One by one, 13 crystals that contain tin are calculated with SCAN in VASP, with the goal of finding an effective hole mass of 0.349 mₑ within 0.030 mₑ. All calculations start from crystal structures that were first relaxed with rev-vdW-DF2.

As a starting point, the following table gives the band gap of each candidate, taken from earlier calculations.

| candidate | structure | band gap (eV) |
|---|---|---|
| GeSnSe2 | Pmc2_1 | 0.81 |
| GeSnS2 | Pmc2_1 | 1.08 |
| SnPbNF | Amm2 | 0.72 |
| SnPbTeS | Pmn2_1 | 0.35 |
| Ge3SnTeSe3 | Pm | 0.37 |
| CdSnO2 | P4/nmm | 1.13 |
| GeSnS2 | P2_1/m | 0.90 |
| GeSnO2 | P2_1/m | 1.38 |
| ZnGeSn2O4 | Cm | 1.28 |
| CdSn3O4 | P4mm | 0.52 |
| SnPbBr4 | P2/m | 2.28 |
| MgSn3O4 | P4mm | 1.33 |
| Sn3Se2S4 | P3m1 | 1.06 |

Among crystals that contain tin, a larger band gap has mostly gone together with a larger effective hole mass in earlier results, and the search makes use of this. The search starts with GeSnS2 (P2_1/m), whose effective hole mass is found to be 0.418 mₑ. Since the value is too high, we move to a crystal with a smaller band gap, namely GeSnSe2 at 0.81 eV. Its result is 0.358 mₑ. The search thus ends with this crystal, which matches the target of 0.349 mₑ within the tolerance. In total it took two runs.